The aim of this search is to find the biaxial strain in the (001) plane at which the density of IrRu3O8 (C2/m) reaches 7.91 g/cm³, within 0.01 g/cm³. Each setting is checked by a calculation with MACE-MPA-0 in MACE. No runs can be made between the listed settings, which are -1.5, -0.75, 0, +0.75 and +1.5 %.

At +1.5 %, the starting point, the result is 7.79 g/cm³.

The value obtained so far is too low. Because stretching a crystal usually lowers its density, the search moves to +0.75 %, which gives 7.82 g/cm³.

From the last two points, a linear estimate places the target at roughly -1.50 %. The run at -1.5 %, the closest setting on offer, returns 7.91 g/cm³.

This meets the target within the allowed tolerance, and the search ends with three runs in total.

Each run mentioned above appears in the table below, listed in the order of execution.

\begin{tabular}{lr}
\hline
strain (\%) & density (g/cm³) \\
\hline
1.5 & 7.79 \\
0.75 & 7.82 \\
-1.5 & 7.91 \\
\hline
\end{tabular}